Selecting from sulfur-doped crystals by substitution energy

Aim: among 15 sulfur-doped crystals, find one with a substitution energy of 2.463 eV, within 0.200 eV. Candidates are calculated one by one with MACE-MPA-0 in MACE 0.3.16. Candidates and their distance to the site's neighbours from prior calculations:

\begin{tabular}{lrrr}
\hline
candidate & crystal structure & defect & mean distance to neighbours (Å) \\
\hline
Zn2Cd2Te3Se & R3m & S-doped, cell of 32 atoms & 2.63 \\
SiGe5N8 & R-3m & S-doped, cell of 28 atoms & 2.26 \\
FeNiB2 & Pmn2\_1 & S-doped, cell of 32 atoms & 2.20 \\
Si3Ge3N8 & P-6 & S-doped, cell of 42 atoms & 2.16 \\
SiO2 & P1 & S-doped, cell of 60 atoms & 2.12 \\
Li3TaO4 & C2/c & S-doped, cell of 32 atoms & 2.33 \\
Al2GaN3 & C222 & S-doped, cell of 24 atoms & 2.25 \\
MoP & WC type & S-doped, cell of 36 atoms & 2.43 \\
Sc5InN6 & Cmmm & S-doped, cell of 24 atoms & 2.44 \\
Ti3InN4 & Pm-3m & S-doped, cell of 32 atoms & 2.42 \\
Li7TaO6 & R3 & S-doped, cell of 56 atoms & 2.31 \\
GaCuSe2 & I-42d & S-doped, cell of 32 atoms & 2.33 \\
TiMoC & P3m1 & S-doped, cell of 27 atoms & 2.28 \\
MgCu2SiSe4 & Pmn2\_1 & S-doped, cell of 32 atoms & 2.32 \\
IrO2 & P4\_2/mnm & S-doped, cell of 24 atoms & 2.13 \\
\hline
\end{tabular}

Guide for the search: in sulfur-doped crystals, earlier results pair a larger distance to the site's neighbours mostly with a lower substitution energy.

Starting with S-doped TiMoC, the substitution energy comes out as 1.020 eV. Since the value is below the target, S-doped Si3Ge3N8 follows, with its smaller distance to the site's neighbours of 2.16 Å. It gives 2.494 eV. This crystal is the one sought. Search complete.